The task is to find which of 10 crystals that contain selenium has a band gap of 1.01 eV, within 0.04 eV. We calculate the band gap for one candidate at a time with rev-vdW-DF2 in CP2K. The geometries come from an earlier relaxation with r2SCAN.

We already know the mean atomic mass of all candidates. Here it is:

```
candidate      structure  mean atomic mass (u)
Zn2Cd2SeS3          P3m1                 66.34
TaCu3Se3S            R3m                 80.07
Zn2Hg2TeSe2S        P3m1                106.19
Sn4PbTe4Se        I4/mmm                127.14
Zn6Cd6Te2SeS9       P31m                 70.39
Hg5TeSeS3           Imm2                130.57
Cd5TeSeS3           Imm2                 86.48
RuPSe             P2_1/c                 70.34
AlGaSe3             C2/m                 66.72
Zn5TeSeS3           Imm2                 62.97
```

Within crystals that contain selenium, earlier results link the two properties. Crystals with a higher mean atomic mass mostly have a smaller band gap, and we pick the next candidate with this in mind.

1. First we calculate Cd5TeSeS3 and get 0.38 eV.
2. Since the result is too low, the next candidate should have a lower mean atomic mass. We take Zn2Cd2SeS3 (66.34 u) and get 1.03 eV.

This is the one we were looking for, found after two runs.